# Solution: choosing the biaxial strain in the (0001) plane that gives YCo3 (R-3m) its wanted mean nearest-neighbour distance

Problem: at which biaxial strain in the (0001) plane does the mean nearest-neighbour distance of YCo3 (R-3m) reach 2.5024 Å, within 0.0006 Å? Calculations with PBEsol in VASP answer this. The setting must be one of -2.4, -1.6, -0.8 and 0 %, as no other runs are possible.

The first run, at 0 %, gives 2.5042 Å. The value so far is too high. Since stretching a crystal usually moves its atoms apart, the next setting is -1.6 %, which gives 2.5003 Å. Drawing a straight line through the last two results puts the target at about -0.74 %, so -0.8 % is run next and gives 2.5024 Å. That result is close enough to the target of 2.5024 Å, and the search stops after three runs.